For BaSrO4 (Cmmm), the aim is a maximum zone-centre phonon frequency without LO shift of 926 cm⁻¹, within 1 cm⁻¹, and the quantity to be varied is the biaxial strain in the (100) plane. The calculations were carried out at the PBEsol level in the unnamed plane-wave code. Calculations are, however, available only at -1, -0.5, 0, +0.5 and +1 %, so the answer must be drawn from these settings alone.

A first calculation at 0 % produces 930 cm⁻¹. As the value is above the target and the direction is not yet known, a second point is taken at +0.5 %, giving 926 cm⁻¹. With the target met to within the tolerance, nothing further is required.